This section determines the share of S replaced by Se required for InS (Pnnm) to reach a volume per atom of 24.95 Å³ within 0.10 Å³. All runs were performed in VASP at the PBEsol level. Only the settings 0, 12.5, 50, 75 and 100 % can be used for the runs.

At 0 %, the first calculation yielded 23.07 Å³. A value that was too low was obtained with the first run, which used an extreme setting. Settings on one side only are left to be tried. 12.5 % was run next and yielded 23.43 Å³. A linear estimate from the last two results places the target near 65 %. The closest available setting is 75 %, which gave 24.98 Å³. The target is thus reached at 75 %, with 24.98 Å³, after three runs.